The biaxial strain in the (0001) plane at which the in-plane stress of GaSb (wurtzite) reaches 0.60 GPa, within 0.10 GPa, was sought by calculations at the PET-OMAD-S+D3(BJ) level with UPET. For this search, computations are limited to the settings -1, -0.5, +0.5 and +1 %.

A first calculation was made at -0.5 %, yielding -0.58 GPa.

So far the result is too low. It is known that more stretching needs more tensile stress. Accordingly, +1 % is chosen as the next setting, and 1.16 GPa is obtained.

Drawing a straight line through the last two points yields about +0.52 % for the target. The next run was therefore performed at +0.5 %, giving 0.59 GPa.

The target of 0.60 GPa is thus met within the tolerance, and the search is ended after three runs.

The following table lists every run in the sequence in which it was carried out.

<table>
<tr><th>strain (%)</th><th>in-plane stress (GPa)</th></tr>
<tr><td>-0.5</td><td>-0.58</td></tr>
<tr><td>1</td><td>1.16</td></tr>
<tr><td>0.5</td><td>0.59</td></tr>
</table>